## Adjusting the pressure to set the lattice parameter a of Rb4PCl (P-6m2)

The aim was to find the pressure that brings the lattice parameter a of Rb4PCl (P-6m2) to 5.5960 Å, within a tolerance of 0.0080 Å, on the basis of PBEsol calculations carried out in VASP. Runs can be carried out only at 0, 0.5, 1 and 2 GPa, with no intermediate settings.

A first calculation at 0 GPa gives a value of 5.6845 Å. With the current value too high, the choice of the next setting follows from the fact that pressure usually shortens the lattice parameters. Accordingly, 1 GPa is calculated next and yields 5.5995 Å. The result lies close enough to 5.5960 Å to fall within the tolerance, and no further runs are needed.